What biaxial strain in the (10-10) plane puts the minimum direct gap of AlGa2N3 (P3m1) at 1.81 eV? Within 0.02 eV is good enough. We try settings one by one with PBE in Quantum ESPRESSO. The choices are -1.2, 0, +1.2 and +2.4 %. Those are the only settings we can run.

We start at 0 %. That gives 2.22 eV. The value is too high. To see which way it moves, we need a second run. At -1.2 % it's 2.30 eV.

Wrong way. Other side, then: +2.4 %. There we get 1.82 eV. So the answer is +2.4 %, with 1.82 eV. We needed three runs to get there.